The aim is a maximum zone-centre phonon frequency without LO shift of 343.98 cm⁻¹ (within 20.00 cm⁻¹) among 10 crystals of space group P3m1 that contain phosphorus. LDA calculations in CP2K 2026.2 treat one candidate at a time. The table below lists the known mean atomic mass of every candidate.

\begin{tabular}{lr}
\hline
candidate & mean atomic mass (u) \\
\hline
Al2Sb2AsP3 & 58 \\
ZrPCl & 53 \\
B2PN & 17 \\
Al4As3P & 45 \\
ScAlP2 & 33 \\
AlBSbP & 48 \\
Al3AsPN & 33 \\
Ga4SbAs2P & 73 \\
AlGa2As2P & 58 \\
AlBPN & 21 \\
\hline
\end{tabular}

The choice of candidates relies on a trend from earlier results for crystals of space group P3m1 that contain phosphorus: a higher mean atomic mass mostly goes with a lower maximum zone-centre phonon frequency without LO shift. The first candidate, Al3AsPN, gives a maximum zone-centre phonon frequency without LO shift of 675.68 cm⁻¹. Next is Al2Sb2AsP3, whose mean atomic mass of 58 u is higher. Its result is 440.54 cm⁻¹. From a straight line through the two latest points, the target lies near a mean atomic mass of 68 u. We calculate Ga4SbAs2P, at 73 u, and obtain 355.12 cm⁻¹. After three runs, Ga4SbAs2P is found to give 355.12 cm⁻¹, which meets the target.